**Finding the biaxial strain in the (0001) plane that gives Si6GeSn (R3m) a chosen minimum optical phonon frequency**

At what biaxial strain in the (0001) plane does the minimum optical phonon frequency of Si6GeSn (R3m) reach 72 cm⁻¹, to within 1 cm⁻¹? We answer this with calculations using GFN1-xTB in tblite. The choice is restricted to 0, +1.2, +2.4 and +3.6 %, since these are the only settings at which a run can be made.

At 0 %, the starting point, the result is 59 cm⁻¹. Starting at an end of the range gave a value that was too low. That leaves a single direction to search in, and the next choice is +2.4 %. It yields 69 cm⁻¹. A straight line through the last two runs reaches the target at about +3.1 %. The nearest setting available is +3.6 %, which gives 72 cm⁻¹. This meets the tolerance, and no further runs are needed.